We calculate the Young's modulus of 16 crystals of space group P4/mmm that contain aluminium with PBEsol in the unnamed code, one candidate at a time, until one comes within 10.0 GPa of 207.7 GPa. Each candidate's formation energy is known from previous calculations and is listed below.

```
candidate  formation energy (eV/atom)
TiTaVAl5                        -0.31
AlIr2W                          -0.61
ZrAl6W                          -0.31
Nb3AlRu2                        -0.20
ScAlBi2O6                       -2.12
AlRh2W                          -0.63
Al6CuW                           0.00
Ti2AlRu                         -0.50
TiAl5AgMo                       -0.24
Sc3AlN4                         -1.80
AlCo2W                          -0.32
TiNbAl5W                        -0.23
Al3NiAg2                        -0.26
ZrAl2PbO6                       -2.58
Ta2Al5Ru                        -0.21
AlRu3Mo2                        -0.18
```

Previous results for crystals of space group P4/mmm that contain aluminium show Young's modulus mostly decreasing as formation energy increases, so the candidates are chosen with that in mind.

1. The first candidate is Al6CuW, and its Young's modulus comes out at 77.0 GPa.
2. Below target. Going to a lower formation energy, we calculate AlRh2W (-0.63 eV/atom) and get 375.6 GPa.
3. A linear estimate from the last two results points to a formation energy of roughly -0.28 eV/atom. We take Al3NiAg2, at -0.26 eV/atom the nearest one left, and obtain 109.4 GPa.
4. Drawing a straight line through the two latest results, we expect the target near a formation energy of -0.40 eV/atom. The closest remaining candidate is AlCo2W (-0.32 eV/atom), which gives 364.7 GPa.
5. Above target. Going to a higher formation energy, we calculate TiTaVAl5 (-0.31 eV/atom) and get 202.6 GPa.

This crystal meets the target within the tolerance. The search took five runs in total.